## Finding the share of Zn replaced by Mg that gives Zn5Cd3Se3S5 (Cm) a wanted band gap

At which share of Zn replaced by Mg does the band gap of Zn5Cd3Se3S5 (Cm) reach 1.53 eV, within 0.03 eV? This is answered with PBE calculations in GPAW. The available settings are 0, 20, 60, 80 and 100 %. Runs at other values are not possible.

Run 1 is at 100 %. It gives 1.79 eV. Next run: 60 %, which gives 1.52 eV. It was chosen because the first run used a setting at one end of the range and gave too high a value, so all remaining candidates lie on one side. The result falls within the tolerance. No further runs are needed. Between the runs, an interpolation puts the exact value of 1.53 eV at about 61.5 %.